The question here is which of 11 crystals that contain nickel has a maximum atomic spin moment of 2.476 μB, within 0.100 μB. We calculate the maximum atomic spin moment for one candidate at a time with PBEsol in SIESTA. The table below lists the density of states near the Fermi level for each candidate, as found in earlier calculations.

| candidate | structure | DOS within 0.2 eV of the Fermi level (states/eV per atom) |
|---|---|---|
| FeNi | WC type | 0.9 |
| NiAgRh2 | I4/mmm | 1.4 |
| MnAlNi2 | Heusler | 0.7 |
| Co2NiCu | Cm | 1.2 |
| MnNi2Sn | Heusler | 0.6 |
| La2NiO4 | I4/mmm | 0.5 |
| InNi3 | Pmmm | 1.1 |
| Ni3Au | Cu3Au type | 1.7 |
| Mn3Co2Ni | Cmmm | 0.8 |
| Co3Ni2Ru3 | Pmm2 | 1.4 |
| Fe7Ni | Cmmm | 1.0 |

To choose among the candidates, we lean on earlier results for crystals that contain nickel. In those, a higher density of states near the Fermi level mostly came with a smaller maximum atomic spin moment.

The first candidate is MnNi2Sn, and its maximum atomic spin moment comes out as 3.430 μB.

To bring the value down, we choose a crystal with a higher density of states near the Fermi level, namely FeNi (0.9 states/eV per atom). The result is 2.415 μB.

This is close enough to the target of 2.476 μB, so the search ends with this crystal after two runs.